Here we search 13 crystals that contain calcium for one whose formation energy comes to -2.5291 eV/atom within 0.0700 eV/atom. Calculations with PBE+D3(BJ) in CP2K 2026.2 are run for one candidate at a time. For each candidate, the mean nearest-neighbour distance is known from previous calculations. These values are collected here.

```
candidate,mean nearest-neighbour distance (Å)
CaCdSn (P-62m),3.036
SrCa3Zn2P4 (Amm2),2.470
Ca4GeBr4 (P-43m),2.917
Ca2GeO4 (P2_1/c),1.927
Ca2TeSe (P4mm),2.997
CaMg (Imma),3.462
CaSe3 (Pmm2),2.688
CaO3 (Pmm2),1.984
CaAg (Cmcm),3.002
CaSn (Cmcm),3.078
BaCaO2 (R-3m),2.261
Ca5Ge3H (I4/mcm),2.563
Ca4BiI5 (I4/mmm),3.125
```

A useful guide here comes from earlier results for crystals that contain calcium. In these, a larger mean nearest-neighbour distance is mostly found together with a higher formation energy, and we chose candidates accordingly.

1. First we calculate SrCa3Zn2P4, which gives -0.8221 eV/atom.
2. The result is above the target. Following the rule of thumb, we turn to a smaller mean nearest-neighbour distance and try Ca2GeO4 (1.927 Å), which gives -2.5764 eV/atom.

With this result the crystal meets the requirement, and the search stops.